The target is a shear modulus of 16.01 GPa within 4.00 GPa. Candidates are 17 crystals that contain aluminium, calculated successively with PET-OMAD-S in UPET.

Previously calculated formation energies of the candidates are given below.

| candidate | formation energy (eV/atom) |
|---|---|
| AlIn5As3P3 (Pm) | -0.24 |
| Al2Pd (antifluorite) | -0.60 |
| Sc6AlGa3N10 (Amm2) | -1.37 |
| Al2GaSb2N (Imm2) | -0.20 |
| Y3Sc2Al3N8 (Cm) | -1.55 |
| TaNbAl10 (R-3) | -0.21 |
| Al7InSb2As2P4 (Cm) | -0.34 |
| Y6ScAlN8 (C2/m) | -1.74 |
| Zr2Al3In3 (P-4m2) | -0.33 |
| Al4Cu11Ag (P-4m2) | -0.17 |
| Al6As5P (P3m1) | -0.45 |
| Al3GaIr4 (Im-3m) | -0.79 |
| Al6In (C2/m) | 0.08 |
| ScAl2InN4 (R-3m) | -1.08 |
| Ti3V3Al2C4 (P3m1) | -0.73 |
| Al3Ga2SbAs4 (R3m) | -0.30 |
| Sc2Ta2Al3GaSi4 (C2) | -0.36 |

Earlier results show that crystals that contain aluminium with a higher formation energy mostly have a lower shear modulus. The selection follows this trend. Al3Ga2SbAs4 is tried first, with a shear modulus of 33.17 GPa. The value is too high. Al2GaSb2N, with a higher formation energy (-0.20 eV/atom), gives 36.27 GPa. Al2GaSb2N departs from the expected trend, moving away from the target. Factors beyond the formation energy matter, and the search continues. Since the value lies above the target, we turn to Al6In, whose formation energy is higher at 0.08 eV/atom. It gives 17.99 GPa. This is the crystal sought, found after three runs.